# Search for a target minimum direct gap among crystals of space group R3 that contain oxygen

The aim is to find which of 8 crystals of space group R3 that contain oxygen has a minimum direct gap of 2.1 eV, within 0.1 eV. The minimum direct gap is calculated with AM05 in SIESTA, one candidate at a time. The table below lists the formation energy of each candidate, taken from earlier calculations.

```
candidate  formation energy (eV/atom)
Mg2SiGeO6                     −2.3531
Li2HfMoO6                     −2.4922
Li2MoSnO6                     −1.8629
Li2BiPO6                      −1.5822
Mg2HfGeO6                     −2.6164
Li2BiSbO6                     −1.3387
Li2ZrMoO6                     −2.4669
Li2BiAsO6                     −1.2954
```

Earlier results for crystals of space group R3 that contain oxygen show that those with a higher formation energy mostly have a smaller minimum direct gap. This guides the choice of candidates. For the first candidate, Mg2SiGeO6, the calculated minimum direct gap is 3.4 eV. The value exceeds the target. The next choice is Li2BiPO6, which has a higher formation energy of −1.5822 eV/atom, and the calculation gives 1.2 eV. A straight line fitted to the previous two results reaches the target at a formation energy of about −1.8976 eV/atom. Of those not yet calculated, Li2MoSnO6 (−1.8629 eV/atom) comes nearest and yields 2.1 eV. The target is reached with Li2MoSnO6, at 2.1 eV. In total, three runs were needed.